The question is which strain along [111] under uniaxial stress gives CeZrNi4 (F-43m) a mean nearest-neighbour distance of 2.5983 Å, with a tolerance of 0.0005 Å. Runs with PBEsol in VASP settle it. The calculations cover only the settings 0, +1, +2 and +3 %.

A first calculation at +2 % returns 2.5950 Å.
We are below the target but cannot yet tell which way to move, so we calculate at +3 % as well. This gives 2.5923 Å.
The last two runs, joined by a straight line, point to roughly +0.8 %. We choose +1 %, the nearest available setting, and find 2.5981 Å.
The value falls within the tolerance, which concludes the search.